The biaxial strain in the (001) plane at which Ba2NbInO6 (P4/mmm) reaches the mean nearest-neighbour distance I was after

My question here is simple: what biaxial strain in the (001) plane brings the mean nearest-neighbour distance of Ba2NbInO6 (P4/mmm) to 2.1744 Å, give or take 0.0010 Å? To find out, I ran PBEsol calculations in VASP. I could only run the calculations at 0, +1, +2 and +3 %, so the answer has to come from those settings.

I began with +2 %, which gives 2.1932 Å. So far the value was too high. It is well established that stretching a crystal usually moves its atoms apart, so the next setting to try was 0 %, and it gave 2.1743 Å. This falls within the tolerance, and I stopped there.